To find a density of 5.430 g/cm³ within 0.100 g/cm³ among 12 crystals of space group Pna2_1 that contain nitrogen, candidates are calculated one at a time with MACE-MPA-0 in MACE 0.3.16. The mean atomic mass of each candidate is already known:

| candidate | mean atomic mass (u) |
|---|---|
| MnSiN2 | 28 |
| ScAlN2 | 25 |
| BeSiN2 | 16 |
| ScGaN2 | 36 |
| ZnSiN2 | 30 |
| MgSnN2 | 43 |
| InAlN2 | 42 |
| MgGeN2 | 31 |
| GaAlN2 | 31 |
| GaInN2 | 53 |
| MgSiN2 | 20 |
| ZnGeN2 | 42 |

Among crystals of space group Pna2_1 that contain nitrogen, a higher mean atomic mass has mostly gone with a higher density in earlier results. The choice is guided by this.

We start with ZnSiN2, whose density comes out as 4.744 g/cm³.

Being too low, the result calls for a higher mean atomic mass. ScGaN2, with 36 u, gives 4.542 g/cm³.

ScGaN2 moved away from the target despite the rule of thumb, showing that the mean atomic mass does not decide alone. The search continues. Since the result is too low, we turn to a higher mean atomic mass and take InAlN2 (42 u). It gives 5.425 g/cm³.

This result is within tolerance of the target, so this is the crystal sought.